Sought: the pressure at which Sc3GaO6 (R-3) has a static permittivity of 17.9, within 0.1. Calculations with PBE in the unnamed plane-wave code. Of all settings, only 0, 3, 6 and 12 GPa can be used for runs.

Run 1 at 0 GPa: 19.0. With the value from the extreme setting too high, the search moves inward to 6 GPa, which gives 17.3. By a straight line through the last two runs, the target lies at about 3.9 GPa. Run at 3 GPa, the nearest available: 18.0. The search is complete after three runs, as this result lies within tolerance.